### Adjusting biaxial strain in the (100) plane to reach a specified strain normal to the plane in FeC5O5 (C2/c)

At which biaxial strain in the (100) plane does the strain normal to the plane of FeC5O5 (C2/c) reach 0.76 %, within 0.10 %? Calculations with HSE06+D3 in VASP 6.6.1 are used to find it. The available settings are -2.4, -1.2, +1.2 and +2.4 %, and runs at any other setting are not possible.

Run 1, at +1.2 %: -0.63 %. The current value is too low. Since a crystal that is stretched in a plane usually gets thinner across it, the next run uses -2.4 %, which gives 1.54 %. From the last two runs, a linear estimate gives roughly -1.1 %. The closest setting that can be used is -1.2 %. It yields 0.75 %. This matches the target within tolerance. Three runs in total.